Which of 12 crystals of space group P6/mmm reaches a transverse speed of sound of 4.236 km/s, within 0.200 km/s? To answer this, I computed the transverse speed of sound of one candidate at a time with PET-OMAD-S in UPET. The following table gives the previously calculated volume per atom for each candidate.

```
candidate,volume per atom (Å³)
LaZn5,17.346
SrIn2,28.916
Mg3ScB8,9.554
Ti,16.452
Sn,26.745
HfB2,9.757
SrGa2Pt3,18.029
VB2,7.662
CaCu5,14.483
HfTi3B8,8.759
HfBe5,10.055
LiPt5,17.152
```

Among crystals of space group P6/mmm, a larger volume per atom has in earlier calculations mostly gone together with a lower transverse speed of sound, and I relied on this to choose the next candidate.

My first calculation was for Mg3ScB8, giving 6.814 km/s. This is too high, so I turned to a crystal with a larger volume per atom: LaZn5, whose volume per atom is 17.346 Å³. It gave 2.281 km/s. A linear estimate from the last two results places the target near a volume per atom of 13.985 Å³. The nearest remaining candidate is CaCu5, with 14.483 Å³, which gave 2.548 km/s. Since the result is below the target, the next candidate was HfB2, with a smaller volume per atom of 9.757 Å³. This gave 4.279 km/s. The crystal thus meets the criterion, and the search was complete after four runs.